## Locating the pressure at which CuAu2Sn (Heusler) attains a required lattice parameter a

We sought the pressure at which the lattice parameter a of CuAu2Sn (Heusler) reaches 6.420 Å, within 0.005 Å, using PBEsol calculations in VASP. Runs are available at 0, 2, 4 and 6 GPa and at no other settings.

We began at 0 GPa, which yields 6.514 Å. Given that pressure usually shortens the lattice parameters, and that the value found so far is too high, the search continues at 2 GPa. The result there is 6.479 Å. A linear estimate based on the last two points places the target near 5.4 GPa. We therefore ran at 6 GPa, the closest setting available, and obtained 6.418 Å. This lies within the tolerance, and the search ends here.